The question is at which pressure the lattice parameter c of CoPtW2 (Pmm2) reaches 4.77 Å, within 0.01 Å. We answer it with r2SCAN calculations in GPAW. Keep in mind that calculations are possible at 0, 2, 4 and 8 GPa and at no other settings.

Run 1 is made at 0 GPa. Result: 4.82 Å. Known from physics: pressure usually shortens the lattice parameters. With the current value too high, the search moves to 4 GPa and obtains 4.79 Å. A straight line through the last two runs reaches the target at about 6.7 GPa. The nearest available setting is 8 GPa, which gives 4.77 Å. With this, the target of 4.77 Å is met within the tolerance, and the search stops.